# Screening crystals that contain nitrogen for a prescribed density

Among 10 crystals that contain nitrogen, one is to be found whose density equals 4.648 g/cm³ within a tolerance of 0.200 g/cm³. The candidates are calculated one after another, with vdW-DF-C09 in SIESTA.

For all candidates, the mean atomic mass is known in advance. The values are as follows.

| candidate | mean atomic mass (u) |
|---|---|
| TaWN2 (P3m1) | 98.2 |
| GaBSbN (R3m) | 54.1 |
| Ca3SiN (Pm-3m) | 32.5 |
| SnNF (half-Heusler) | 50.6 |
| SiGe4SnN8 (R3m) | 39.2 |
| TaVN2 (P3m1) | 65.0 |
| LuScIn2N4 (P2/m) | 63.2 |
| YGa5N6 (Cm) | 43.5 |
| BSbN2 (R3m) | 40.1 |
| Al3In3P2N4 (Cm) | 45.3 |

Earlier results for crystals that contain nitrogen show a tendency for a higher mean atomic mass to go with a higher density, and this tendency guides the search.

The first candidate chosen is GaBSbN. Its density is calculated as 5.842 g/cm³.

A value above the target calls for a crystal with a lower mean atomic mass. The choice falls on Al3In3P2N4 (45.3 u), which yields 4.755 g/cm³.

This crystal meets the target within the tolerance, and no further candidates are examined after two runs.